Which of 10 single layers has an electron affinity of 4.15 eV, within 0.10 eV? Candidates are calculated one by one with r2SCAN+rVV10 in VASP 6.6.1. Geometries were taken from rev-vdW-DF2 relaxations done before these calculations.

For each candidate, earlier calculations have already given the band gap:

```
candidate  band gap (eV)
GePbO2             2.704
MnSnP2S6           1.655
CrClO              1.506
Sb4Te5Se           0.798
PbBr2              3.237
NiH2O2             1.813
Ge2SeS             1.478
Sc2Ge2Se5          1.137
ZrSn2Se6           0.550
PtSnSe4            1.626
```

Among single layers, those with a larger band gap mostly have a smaller electron affinity, according to earlier results. The choice follows that.

1. PtSnSe4 comes first, with an electron affinity of 4.60 eV.
2. Above target, so NiH2O2 is chosen for its larger band gap of 1.813 eV. It yields 1.06 eV.
3. The last two points suggest, on a straight line, a band gap of about 1.650 eV. With 1.655 eV, MnSnP2S6 is the closest remaining choice, giving 4.12 eV.

With this result, the crystal sought is identified.